At which biaxial strain in the (0001) plane does the maximum atomic spin moment of CrNiAs (P-62m) reach 2.87 μB, within 0.01 μB? Calculations with PBE in Quantum ESPRESSO answer this. Runs can only be done at -3.6, -2.4, -1.2 and 0 %. Nothing in between is available.

A first run at 0 % gives a value of 2.91 μB. With the first run at an extreme setting giving too high a value, there was only one way to go, and -2.4 % was run next, giving 2.82 μB. A straight line through the two latest runs crosses the target at about -1.1 %. The run at -1.2 %, nearest to this, gives 2.87 μB. This lies within the tolerance, and the search ends.